### A wanted mean nearest-neighbour distance among crystals of four elements

We look for a mean nearest-neighbour distance of 2.193 Å, within 0.030 Å, among 12 crystals of four elements. Each candidate is calculated in turn with r2SCAN in the unnamed plane-wave code.

The mean atomic mass of each candidate is already known and is listed below.

```
candidate,structure,mean atomic mass (u)
ZnCd5SeS5,P31m,72
ZnSiSbAs,I2_12_12_1,73
AlGa5SbAs5,P3m1,73
Li2CuW2O8,P-1,44
Li2YB2C,I4/mmm,23
Na3LiCu4O4,Imm2,33
NiPt5SiGe3,Amm2,128
Ba2LaSbO6,C2/m,63
Ti3WSi3Ge,Pm,61
Al2GaSb2As,P3m1,74
ScGa2InSe6,P-3m1,77
Sr2ScBiO6,R-3,53
```

For crystals of four elements, earlier results suggest that mean atomic mass and mean nearest-neighbour distance rise together: a higher mean atomic mass usually means a larger mean nearest-neighbour distance. This is how the candidates are chosen. The search begins with AlGa5SbAs5, whose mean nearest-neighbour distance is 2.474 Å. Above the target. Next is Li2CuW2O8, with a mean atomic mass of 44 u, which is lower. The calculation gives 1.864 Å. A linear estimate through the last two points gives a mean atomic mass of about 60 u. The remaining crystal closest to that is Ti3WSi3Ge, at 61 u. It comes out at 2.616 Å. From the last two results, a straight line meets the target at a mean atomic mass of roughly 51 u. Among those left, Sr2ScBiO6 is nearest with 53 u, and its result is 2.176 Å. The result is within the tolerance. This is the crystal we were searching for.